I searched 15 crystals of four elements for one with an effective hole mass of 1.719 mₑ, allowing 0.090 mₑ either way. The effective hole mass of each candidate came from a separate PBEsol calculation in GPAW. We already have the minimum direct gap of each candidate from previous calculations. They are:

\begin{tabular}{lr}
\hline
candidate & minimum direct gap (eV) \\
\hline
BaZrAl2O6 (R32) & 3.09 \\
Y2TiGeO6 (R32) & 0.79 \\
Al2Ga5InAs8 (Cm) & 0.39 \\
ZrHf2TiO8 (Cm) & 3.14 \\
BaTiAl2O6 (P4/mmm) & 0.90 \\
Zn2Cd2TeSe3 (Pm) & 0.68 \\
ZrGe2SnO6 (R3m) & 2.72 \\
MgCd2SeS2 (Imm2) & 1.47 \\
Ba3Ti2SnO9 (Cmmm) & 2.42 \\
Cd5HgSe3S3 (Cm) & 0.44 \\
K2SnPbF6 (P4/mmm) & 1.91 \\
Al2GaIn2Sb5 (Cm) & 0.41 \\
Y2TlCuS4 (Cmcm) & 1.10 \\
Hg2PbSeS2 (I-4m2) & 0.50 \\
Zr2HfSiO8 (Immm) & 2.50 \\
\hline
\end{tabular}

Among crystals of four elements, a larger minimum direct gap has mostly gone with a larger effective hole mass in earlier results. I used that to guide the choice.

The first candidate is K2SnPbF6, and its effective hole mass comes out at 0.262 mₑ. This is less than the target, which points toward a larger minimum direct gap. ZrHf2TiO8, with 3.14 eV, gives 2.918 mₑ. Drawing a straight line through the last two points, the target should lie near a minimum direct gap of 2.58 eV. The closest remaining candidate is Zr2HfSiO8 at 2.50 eV, which gives 1.728 mₑ. That is close enough to 1.719 mₑ, so the search stops with this crystal.